At which biaxial strain in the (001) plane does the maximum atomic spin moment of TiHClO (Pmm2) come to 0.79 μB, within 0.01 μB? Calculations with PBE in GPAW 26.7.0 answer the question. The crystal structures come from an earlier relaxation with PBEsol. A run is possible at -1.6, -0.8, 0, +0.8 and +1.6 %, and at no setting in between or beyond.

The search begins at 0 %, which gives 0.72 μB. That is too low, and one run does not show which way to go, so a second run follows at -1.6 %. It gives 0.61 μB.

From a linear estimate through the last two points, the target lies near +1.02 %. We take +0.8 %, the nearest setting, and get 0.79 μB. That matches the target of 0.79 μB within the tolerance, and the search ends after three runs.